Which biaxial strain in the (0001) plane puts the Fermi velocity of Ag (hcp) where I want it

Question for this entry: at which biaxial strain in the (0001) plane does the Fermi velocity of Ag (hcp) come to 13.04 ×10⁵ m/s (within 0.01 ×10⁵ m/s)? I answer it with LDA runs in Elk. Before these runs, the structures were relaxed with PBE. Runs are possible at -1.5, -0.75, 0, +0.75 and +1.5 % and at no other setting.

Run 1 at −0.75 %: 13.24 ×10⁵ m/s. That is too high, and one run does not tell me which way to go, so I made a second run at 0 %. It gives 13.14 ×10⁵ m/s. Drawing a straight line through the last two points puts the target near +0.75 %. At +0.75 %, the nearest available, the result is 13.07 ×10⁵ m/s. The last step went the right way but not far enough, so I went further, to +1.5 %. It gives 13.04 ×10⁵ m/s. Close enough to 13.04 ×10⁵ m/s. Search done.